Cr3MoO8 (Cmmm): adjusting pressure to reach a chosen lattice parameter a

Using PBE in Quantum ESPRESSO 7.5, we look for the pressure at which the lattice parameter a of Cr3MoO8 (Cmmm) comes to 6.369 Å, with a tolerance of 0.003 Å. We can only run the calculations at 0, 1.5, 3 and 6 GPa.

The first run, at 0 GPa, gives 6.385 Å. So far the result is too high. We know that pressure usually shortens the lattice parameters. This points to 3 GPa, which yields 6.355 Å. We fit a straight line to the last two runs and find the target at roughly 1.6 GPa. Running at 1.5 GPa, the nearest available setting, gives 6.370 Å. The search stops here, with three runs in total, because this value matches 6.369 Å closely enough.